Finding the biaxial strain in the (001) plane that gives ZrHfO4 (Cmmm) the mean nearest-neighbour distance I want

The question is at which biaxial strain in the (001) plane the mean nearest-neighbour distance of ZrHfO4 (Cmmm) reaches 2.042 Å, within 0.003 Å, and PBEsol calculations in VASP are used to find it. The choice is restricted to -3, -2, -1 and 0 %, since those are the only settings at which runs can be made.

Starting at 0 %, the calculation yields 2.080 Å. Because stretching a crystal usually moves its atoms apart, a result that is too high points toward -2 %. Running that setting gives 2.052 Å.

From a straight line through the last two runs, the target should be met at around -2.7 %. The closest setting is -3 %, and it gives 2.036 Å. Since -3 % and -2 % are neighbours and their results fall on either side of 2.042 Å, there is no setting left between them to try. Neither is within the tolerance, so the best we can report is -3 % with 2.036 Å, along with a linear estimate of about -2.6 % for where the target would be reached.